# Finding the pressure at which Ba2CdGeO5 (Pmm2) reaches a chosen lattice parameter c

We wish to determine the pressure that brings the lattice parameter c of Ba2CdGeO5 (Pmm2) to 4.28 Å, to within 0.01 Å. The calculations are made in VASP with r2SCAN. It should be kept in mind that runs are possible at 0, 3, 6 and 12 GPa and at no other settings.

To begin with, we try 0 GPa, and the result is 4.41 Å. Our result is too high, and we use what is known to decide the next step. As pressure usually shortens the lattice parameters, the appropriate setting is 3 GPa. With it we obtain 4.34 Å. A linear estimate from the last two runs places the target near 5.6 GPa. The closest setting we can use is 6 GPa, and there the result is 4.28 Å. This is within the tolerance of the target, so the search ends here after three runs.

The table below lists all the runs described above, in the order in which they were carried out.

```
pressure (GPa)  c (Å)
0                4.41
3                4.34
6                4.28
```